I looked for a crystal among 10 crystals of three elements with a longitudinal speed of sound of 8.47 km/s, give or take 0.20 km/s. Each candidate was calculated in turn with PBEsol in VASP.

The mean nearest-neighbour distance of each candidate is already known from earlier calculations, and I list it in the table below.

| candidate | structure | mean nearest-neighbour distance (Å) |
|---|---|---|
| KZnSb | P4/nmm | 2.9928 |
| NaCaO2 | P4/mmm | 2.3582 |
| IrSbS | P2_13 | 2.4606 |
| CaMg3O4 | Pm-3m | 2.1997 |
| K2AuP | Cmcm | 2.8335 |
| Pd3PtAs8 | R-3 | 2.4549 |
| TaNbC2 | P-4m2 | 2.0761 |
| KHgS | C2/m | 2.8249 |
| VAlC2 | R3m | 1.8905 |
| VNiSi | half-Heusler | 2.3471 |

I chose the next candidate using a trend from earlier results for crystals of three elements: where the mean nearest-neighbour distance is larger, the longitudinal speed of sound is mostly lower.

For K2AuP, the first one I calculated, the longitudinal speed of sound is 2.95 km/s.

Since the result is below the target, I picked VAlC2, with a smaller mean nearest-neighbour distance of 1.8905 Å. Its result is 8.45 km/s.

That is close enough to 8.47 km/s, so the search ends with this crystal.